I want to find the biaxial strain in the (001) plane at which YNi (Pnma) has a density of 6.31 g/cm³, within 0.01 g/cm³. For this, I run PBEsol calculations in VASP. I can run the calculations only at the following settings: -1.6, -0.8, 0, +0.8 and +1.6 %.

The first run, at +1.6 %, gives 6.26 g/cm³. The result so far is too low. Since stretching a crystal usually lowers its density, I move to 0 %, which gives 6.35 g/cm³.

The linear estimate from the last two runs is about +0.71 %. The closest setting is +0.8 %. It gives 6.31 g/cm³. That meets the target of 6.31 g/cm³ within the tolerance, and the search ends after three runs.